## A search by elastic constant C33 among crystals of space group P4/mmm

The task: among 8 crystals of space group P4/mmm, find a crystal with an elastic constant C33 of 477 GPa, within 9 GPa. The unnamed code with PBEsol calculates one candidate after another. The table below lists the volume per atom of every candidate, taken from earlier calculations.

```
candidate  volume per atom (Å³)
MgZn3O4                     9.6
Al4CuIr5                   13.2
ZrNbV2N4                   10.0
TaAl2Cu                    14.5
GaRh5P                     13.7
Li5HfAs2N                  14.6
ZrTiPb2O6                  13.1
Ru3WSi2                    13.0
```

Earlier results for crystals of space group P4/mmm show that those with a larger volume per atom mostly have a lower elastic constant C33, and this guides the choice of the next candidate.

For ZrTiPb2O6, the first candidate, the calculated elastic constant C33 is 316 GPa.

This is too low, so the next candidate has a smaller volume per atom: ZrNbV2N4, with 10.0 Å³. It gives 607 GPa.

Too high, so we pick a crystal with a larger volume per atom, namely Ru3WSi2 at 13.0 Å³. It yields 480 GPa.

That matches the target of 477 GPa, and the search stops after three runs.